## Looking through crystals that contain oxygen for the right elastic constant C12

In this example we search 8 crystals that contain oxygen for one with an elastic constant C12 of 79.6 GPa, within 4.0 GPa. Each candidate's elastic constant C12 is calculated in turn with optB86b-vdW in VASP. From earlier calculations we already know the mean nearest-neighbour distance of each candidate:

```
candidate         structure  mean nearest-neighbour distance (Å)
CoO               rock salt                                 2.09
Ca3SnO                Pm-3m                                 2.60
ZnO               rock salt                                 2.15
MgO               rock salt                                 2.11
MgO                wurtzite                                 1.98
Sr3SnO                Pm-3m                                 2.77
BaSnO3     cubic perovskite                                 2.25
ZnO                wurtzite                                 1.99
```

We can use earlier results for crystals that contain oxygen here: those with a larger mean nearest-neighbour distance mostly have a lower elastic constant C12, so this guides the choice.

We start with MgO (wurtzite), whose elastic constant C12 comes out as 101.3 GPa.

Since the value is too high, we look for a larger mean nearest-neighbour distance. ZnO (rock salt) has 2.15 Å, and its result is 143.5 GPa.

For ZnO (rock salt), the result moved away from the target, not towards it. The mean nearest-neighbour distance clearly does not tell the whole story, so the search goes on. We are above the target, so we go to Ca3SnO, whose mean nearest-neighbour distance is larger at 2.60 Å. This gives 29.7 GPa.

We are below the target, so we go to BaSnO3, whose mean nearest-neighbour distance is smaller at 2.25 Å. This gives 80.7 GPa.

The result is near enough to 79.6 GPa, and this crystal is the one we wanted.